This search asks which biaxial strain in the (010) plane gives SiSn (Cm) a strain normal to the plane of -1.173 %, within 0.100 %. The calculations are done with PBE in CP2K 2026.2. Runs can be done at -2, -1, +1 and +2 %, but not at any setting in between or beyond.

A first calculation at +1 % yields -0.565 %. So far the value is too high. Since a crystal that is stretched in a plane usually gets thinner across it, the next setting to try is +2 %, which gives -1.132 %. This result is close enough, so no further runs are needed.